The target was a band gap of 2.72 eV, within 0.10 eV, and the candidates were 13 crystals that contain aluminium. I calculated them one at a time with LAK in VASP 6.6.1.

Values of mean nearest-neighbour distance for all candidates were available from earlier calculations, as follows:

```
candidate	mean nearest-neighbour distance (Å)
CaHfAl2O6 (P4/mmm)	1.97
HfAl (WC type)	2.99
AlGaAsN (P3m1)	2.11
AlBiO3 (cubic perovskite)	2.05
AlInP2 (Pmn2_1)	2.42
AlHO2 (Pa-3)	1.38
Al4Ni3Rh (Im-3m)	2.54
AlCu3 (Pmmm)	2.57
LiAlS2 (R3m)	2.23
ZrAl2PbO6 (R32)	1.99
AlBPN (P3m1)	1.78
AlOs (CsCl type)	2.61
AlB3P4 (P-43m)	2.07
```

Among crystals that contain aluminium, earlier results showed mean nearest-neighbour distance and band gap mostly moving in opposite directions: a larger mean nearest-neighbour distance usually meant a smaller band gap. This guided the choice. I started with AlOs, which gave 0.00 eV. The result was below the target, so the next candidate needed a smaller mean nearest-neighbour distance. I chose ZrAl2PbO6 (1.99 Å), which gave 2.59 eV. The last two points, on a straight line, pointed to a mean nearest-neighbour distance of about 1.96 Å. Among the remaining crystals, CaHfAl2O6 with 1.97 Å was closest. It gave 2.70 eV. The answer was CaHfAl2O6, at 2.70 eV against a target of 2.72 eV, found after three runs.